At which biaxial strain in the (001) plane does the density of TiVSi4 (Amm2) reach 4.201 g/cm³, within 0.010 g/cm³? Calculations with PBEsol in GPAW answer this. Calculations are available only at the following settings: 0, +1.2, +2.4 and +3.6 %.

We start at 0 % and obtain 4.365 g/cm³.

The value so far is too high. Since stretching a crystal usually lowers its density, the next run moves to +2.4 %, which gives 4.237 g/cm³.

The linear estimate from the last two runs is about +3.1 %. We take +3.6 %, the nearest setting available, and obtain 4.170 g/cm³.

Neither +2.4 % nor +3.6 % gives a result within the tolerance, although the target of 4.201 g/cm³ falls between them and no setting lies in between. Of the two, +3.6 % comes closer, with 4.170 g/cm³. A straight line through both results meets the target at roughly +3.0 %.